**Screening crystals of space group I4/mmm for a given longitudinal speed of sound**

Target: longitudinal speed of sound = 5.24 km/s ± 0.10 km/s. Candidates: 10 crystals of space group I4/mmm. Method: MACE-MPA-0 in MACE 0.3.16, one candidate per run. Earlier calculations give the following values of volume per atom for the candidates.

| candidate | volume per atom (Å³) |
|---|---|
| SrMnPb2 | 30.7 |
| Pb3Te2S | 32.8 |
| NbAl5Pt2 | 15.2 |
| NbAl5Ni2 | 13.8 |
| Mg8Si2GeSn | 22.6 |
| Ba3Bi2O6 | 20.0 |
| La2As | 28.6 |
| Fe2Pd | 13.4 |
| SnPb6Se7 | 29.9 |
| Gd2YO2 | 25.7 |

Earlier results for crystals of space group I4/mmm show that those with a larger volume per atom mostly have a lower longitudinal speed of sound. This guides the choice of the next candidate.

Starting with Gd2YO2, the calculated longitudinal speed of sound is 4.13 km/s. The value is below the target, which calls for a smaller volume per atom. Ba3Bi2O6, at 20.0 Å³, gives 4.02 km/s. For Ba3Bi2O6 the value departs from the target against the expected trend. Factors other than the volume per atom evidently contribute, and the search proceeds. Since the value lies below the target, NbAl5Ni2 is chosen for its smaller volume per atom of 13.8 Å³. It yields 7.27 km/s. Too high. Next: NbAl5Pt2, with a larger volume per atom (15.2 Å³). Result: 5.22 km/s. This crystal is the one sought, and the search ends after four runs.